## Finding a target density among crystals of three elements

It is to be determined which of 9 crystals of three elements reaches a density of 5.1 g/cm³, with a tolerance of 0.1 g/cm³. The calculations are run one candidate at a time in UPET 0.3.1, with PET-OMAD-S.

Known values of mean atomic mass for all candidates are given in the following table.

| candidate | mean atomic mass (u) |
|---|---|
| BiSbSe3 (R3m) | 114 |
| LuBSe3 (R-3c) | 85 |
| Zr3HfO8 (P1) | 48 |
| SrPd2As2 (I4/mmm) | 90 |
| CdSiAs2 (I-42d) | 73 |
| CsBiO3 (cubic perovskite) | 78 |
| NaInS2 (R-3m) | 50 |
| Ta5VC6 (P-3m1) | 86 |
| ZnSiSb2 (I-42d) | 84 |

Earlier results for crystals of three elements show that those with a higher mean atomic mass mostly have a higher density. This was used to guide the choice of candidates.

1. For NaInS2, the first candidate, a density of 4.0 g/cm³ is calculated.
2. Too low a value is found, so the search moves to a higher mean atomic mass. For CdSiAs2, with 73 u, 5.1 g/cm³ is obtained.

With this, the sought crystal is found, and no further candidates were calculated.